The goal is an in-plane stress of 4.15 GPa, within 0.80 GPa, for Al3GaInN5 (R3m). The setting to adjust is the biaxial strain in the (0001) plane, and each run uses PBE in VASP 6.6.1. The settings that can be run are -2, -1, +1 and +2 %, and nothing in between.

The first run, at −1 %, gives −4.05 GPa. So far the result is too low, and it is known that more stretching needs more tensile stress. The search therefore continues with +2 % and obtains 7.19 GPa. Taking a straight line through the last two points, the target falls at about +1.2 %. Running at the nearest setting, +1 %, gives 3.74 GPa. The target of 4.15 GPa is now met within the tolerance, and the search is complete.